At which pressure does the volume per atom of Cs2LiLaCl6 (Fm-3m) reach 30.46 Å³, within 0.20 Å³? Calculations with PET-OMat-S in UPET 0.3.1 answer this. Calculations are available only at 0, 1, 2, 3 and 4 GPa.

A first run at 0 GPa yields 31.88 Å³. So far the value is too high, and pressure lowers the volume per atom. This points to 1 GPa, which gives 30.38 Å³. This meets the target within the tolerance, and no further runs are needed.